Among 12 crystals of space group Pmmn, we want one whose minimum direct gap comes to 0.6 eV, within 0.1 eV. Calculations run one candidate at a time with PBEsol in VASP 6.6.1. The table below lists the volume per atom for each candidate, taken from earlier calculations.

```
candidate  volume per atom (Å³)
LiTa3O8                  13.338
Mg2SeS                   18.769
YAlN2                    11.455
ZrHfO4                   10.942
HfTiS4                   21.935
Mg2Zn2OF6                10.637
Pb2SeS                   27.076
GaInN2                   12.895
Mg2Hg2OF6                12.810
Ta3AgO8                  13.928
Ta3CuO8                  12.989
HfSnO4                   11.142
```

In earlier results for crystals of space group Pmmn, the ones whose volume per atom is larger mostly have a minimum direct gap that is smaller, so the volume per atom is a useful guide here.

1. To start, we calculate LiTa3O8 and get 3.1 eV.
2. The value lies above the target, and HfTiS4, whose volume per atom of 21.935 Å³ is larger, is tried next. The result is 0.6 eV.

That fits the target of 0.6 eV, so this crystal is the answer.